For MoS2 (P6_3/mmc), the biaxial strain in the (0001) plane is sought at which the electronic permittivity comes to 13.077, with a tolerance of 0.020. Each run uses PBE+D3(BJ) as implemented in VASP. The available runs are restricted to the settings -1, 0, +1 and +2 %.

The initial run is made at 0 % and gives 12.739.

This is below the target, and a single run does not show in which direction to move. A second run is therefore made at +1 %. It gives 12.886.

The last two results, joined by a straight line, reach the target at roughly +2.3 %. At +2 %, the nearest available setting, the result is 13.082.

The value is within the tolerance of the target, so the search stops here, after three runs in total.

For reference, the complete sequence of runs is tabulated below.

```
strain (%)  electronic relative permittivity
0                                     12.739
1                                     12.886
2                                     13.082
```